There are 10 crystals that contain zinc to choose from. The aim is a formation energy of -0.5517 eV/atom, within 0.0300 eV/atom. Candidates are calculated one after the other with PET-OMat-S+D3(BJ) in UPET 0.3.1. The following table gives one known value per candidate, the mean atomic mass.

| candidate | structure | mean atomic mass (u) |
|---|---|---|
| Zn4Te3Se | P-43m | 90.4 |
| ScZn2CuS4 | I-42m | 45.9 |
| Zn2BeTeSe2 | P3m1 | 70.9 |
| Zn2CdTe2Se | P3m1 | 96.2 |
| CaZn2SeS2 | P3m1 | 52.3 |
| Zn4TeSe3 | P-43m | 78.3 |
| ZnS | R3m | 48.7 |
| Zn2BeHgTe4 | C2 | 106.3 |
| Zn2CdHgTe2Se2 | Pmm2 | 107.1 |
| Zn4BeCdHg2Te4Se4 | Fmm2 | 100.7 |

We use a rule from earlier results for crystals that contain zinc. In these crystals, the formation energy mostly rises with the mean atomic mass. So a higher mean atomic mass points to a higher formation energy.

The first candidate is Zn4BeCdHg2Te4Se4. Its formation energy comes out at -0.3814 eV/atom. This is above the target. A lower mean atomic mass should help. Zn4Te3Se has a mean atomic mass of 90.4 u, and its result is -0.4406 eV/atom. A straight line through the last two results puts the target at a mean atomic mass of about 71.1 u. Among the remaining candidates, Zn2BeTeSe2 comes nearest, at 70.9 u. It gives -0.5596 eV/atom. This crystal meets the target within the tolerance. No further candidates are needed.